## Searching crystals that contain titanium for a crystal with a target mean nearest-neighbour distance

Goal: a mean nearest-neighbour distance of 2.42 Å (tolerance 0.03 Å) among 16 crystals that contain titanium. Method: PET-OMat-S in UPET, one candidate per run.

I list the candidates with their mean atomic mass, which was available before the search.

| candidate | mean atomic mass (u) |
|---|---|
| TiO2 (Fd-3m) | 27 |
| Ti2NiIrSi4 (Pm) | 57 |
| TiNbCrN3 (P3m1) | 39 |
| Ti6BC3 (Amm2) | 33 |
| HfTiNbMoO8 (P2) | 45 |
| HfTi2N3 (C2/c) | 53 |
| TiFePdSi2 (I-4m2) | 53 |
| ZrTi7Si8 (Amm2) | 41 |
| Ti2NbCN2 (I4mm) | 38 |
| Ti6AgAu (P4/mmm) | 74 |
| SrTi2GeO6 (P4/mmm) | 35 |
| TiNbAl2Co4 (R-3m) | 54 |
| ZrTi2MoSi4 (Pmm2) | 49 |
| TiNbSi2 (Pmm2) | 49 |
| TiNiO3 (R3c) | 31 |
| TiPd (P4/nmm) | 77 |

Earlier results for crystals that contain titanium link the two properties: a higher mean atomic mass mostly means a larger mean nearest-neighbour distance. I pick the candidate accordingly.

Starting candidate: HfTiNbMoO8, result 1.99 Å.

The result is below the target. Next came Ti2NiIrSi4, with a higher mean atomic mass of 57 u, which gave 2.42 Å.

This crystal is the one I was looking for.